Which of the crystals of space group R-3 has the wanted minimum direct gap

Among 10 crystals of space group R-3, one with a minimum direct gap of 6.65 eV is sought, within 0.10 eV. The minimum direct gap comes from G0W0@PBE runs in VASP, one candidate after the other. The crystal structures were relaxed beforehand with PBEsol.

For every candidate the mean atomic mass is known in advance:

| candidate | mean atomic mass (u) |
|---|---|
| ScAlO3 | 24.0 |
| C | 12.0 |
| Ba2TaBiO6 | 76.1 |
| Na2MoSnO6 | 35.7 |
| LiBiF6 | 41.2 |
| AlCoO3 | 26.8 |
| Al2O3 | 20.4 |
| ScInO3 | 41.6 |
| BaZrB2O6 | 34.6 |
| Ba2LaTaO6 | 69.1 |

In earlier results for crystals of space group R-3, mean atomic mass and minimum direct gap mostly move in opposite directions. A candidate with a higher mean atomic mass is therefore expected to have a smaller minimum direct gap.

For ScAlO3, the first candidate, the minimum direct gap comes out as 7.10 eV.

Above the target. BaZrB2O6 has a higher mean atomic mass, 34.6 u, and gives 6.65 eV.

This is the crystal that was looked for, so the search ends.